Calculations with r2SCAN in the unnamed code determine which biaxial strain in the (001) plane brings the minimum direct gap of In3As2P (Pmm2) to 0.27 eV, within 0.01 eV. The available settings are restricted to -2, -1, 0, +1 and +2 %.

At 0 %, the first calculation yields 0.35 eV.

Too high. A second run at +1 % is needed to see which way the value moves. It gives 0.27 eV. This meets the target of 0.27 eV within the tolerance, and the search is complete after two runs.